At what strain along [001] under uniaxial stress does the density of Fe3CoB4 (Pm) reach 7.262 g/cm³, within 0.005 g/cm³? We answer this with calculations using PBEsol in VASP. Only the following settings are available for runs: -2, -1, 0, +1 and +2 %.

At 0 %, the starting point, the result is 7.284 g/cm³. Because stretching a crystal usually lowers its density, a result that is too high points toward +2 %. Running at +2 %, we obtain 7.235 g/cm³. The linear estimate from the last two runs is about +0.9 %. The nearest setting we can use is +1 %, and it yields 7.260 g/cm³. Since this is within the tolerance, the search is finished after three runs.